Our aim is a mean nearest-neighbour distance of 1.8319 Å for ZnGeN2 (P3m1), within 0.0009 Å. The setting to vary is the thickness of a film with (11-20) faces, and each run is a PET-MAD-S 1.6 calculation in UPET 0.3.1. Runs can be done at 4.8, 6.4, 8 and 9.6 Å, but not at any setting in between or beyond.

We start at 8 Å and get 1.8444 Å. Since the result is too high and the direction is not yet known, we make a second run at 4.8 Å. The result is 1.8256 Å.

The target lies between the results at 4.8 Å and 8 Å, so the next run is at 6.4 Å, between the two. It gives 1.8314 Å. This result is close enough, so no further runs are needed.